The question is which of 15 crystals of two elements has a density of 9.407 g/cm³, within 0.300 g/cm³. The density is calculated with BLYP in VASP 6.6.1, one candidate at a time. What is known beforehand is the mean atomic mass of each candidate, as given below.

```
candidate,structure,mean atomic mass (u)
AgRh,WC type,105.4
ZrO2,fluorite,41.1
SnO2,rutile,50.2
VO2,rutile,27.6
TiAs,P4/mmm,61.4
GaGe,zinc blende,71.2
WSi2,I4/mmm,80.0
CaS,rock salt,36.1
InAs,wurtzite,94.9
AuW,zinc blende,190.4
LaTe,rock salt,133.3
HfO2,P2_1/c,70.2
TaN,P-62m,97.5
BAs,zinc blende,42.9
Cu2O,Pn-3m,47.7
```

Earlier results for crystals of two elements show that those with a higher mean atomic mass mostly have a higher density, and this guides the choice of candidates.

The search opens with ZrO2, for which the result is 5.926 g/cm³.

As the result is too low, the search moves to a higher mean atomic mass and takes WSi2 (80.0 u), which comes out at 9.245 g/cm³.

This result lies within the tolerance, and the crystal is the one sought.